The task is to find the thickness of a film with (110) faces that brings the electron affinity of CsCl (CsCl type) to 0.421 eV within 0.002 eV. I use r2SCAN in GPAW for each run. All structures were first relaxed with PBEsol, and I used them as they were. I can only carry out calculations at 5.7, 11.5, 17.2 and 23 Å and at no other setting.

My first calculation is at 11.5 Å, and the result is 0.454 eV. Too high. I need a second run to see which way to move, and at 17.2 Å I obtain 0.426 eV. The last step went the right way but not far enough, so I go on to 23 Å. It gives 0.422 eV. With this I have met the target of 0.421 eV after three runs.